Which of 10 crystals of three elements has a refractive index of 2.01, within 0.03? The refractive index is calculated for one candidate at a time with PBE in VASP 6.6.1.

Earlier calculations provide the band gap for all candidates, shown in the table.

\begin{tabular}{lrr}
\hline
candidate & structure & band gap (eV) \\
\hline
NaSbO3 & R-3 & 2.6 \\
CaMg3F8 & Immm & 6.6 \\
Na6BrCl5 & Cmmm & 4.8 \\
Li8SeS3 & Pm-3m & 3.1 \\
SrCeO3 & P3m1 & 1.9 \\
Al3InN4 & P-43m & 2.4 \\
Y2MgS4 & P-6m2 & 1.8 \\
SnCO4 & Cc & 1.7 \\
Ce2ZrO6 & I4/mmm & 1.9 \\
Sr2H3I & P-3m1 & 2.1 \\
\hline
\end{tabular}

In earlier results for crystals of three elements, band gap and refractive index have mostly moved in opposite directions, a larger band gap going with a lower refractive index. This helps decide which candidate to try.

The first candidate is Al3InN4, with a refractive index of 2.31.

The result is above the target. The next candidate, Li8SeS3, has a larger band gap of 3.1 eV and gives 2.00.

This crystal is the one that was looked for, so the search ends after two runs.